For In4Sb3I3 (P2/m), the biaxial strain in the (001) plane is changed until the mean nearest-neighbour distance comes to 2.914 Å, within 0.001 Å. Method: PET-MAD-S 1.6. Program: UPET 0.3.1. Runs are available only at -2.25, -1.5, -0.75 and 0 %.

Starting at -0.75 % gives 2.910 Å. The value so far is too low. Since stretching a crystal usually moves its atoms apart, the next setting is 0 %. It gives 2.914 Å. This meets the target of 2.914 Å. No further runs.